Setting pressure to obtain a target density for InCuO2 (P4mm)

Runs with PET-OMat-S in UPET were made to find the pressure at which InCuO2 (P4mm) had a density of 7.5 g/cm³, within 0.1 g/cm³. The workflow allowed runs at 0, 2, 4 and 8 GPa and at no other settings.

Starting at 0 GPa, the calculated value was 6.5 g/cm³. Because pressure raises the density, a result that was too low indicated which side to search next. The workflow ran 4 GPa and obtained 7.2 g/cm³. The change was in the right direction but too small. A run further on, at 8 GPa, gave 7.5 g/cm³. This value was accepted as within the tolerance, which ended the search.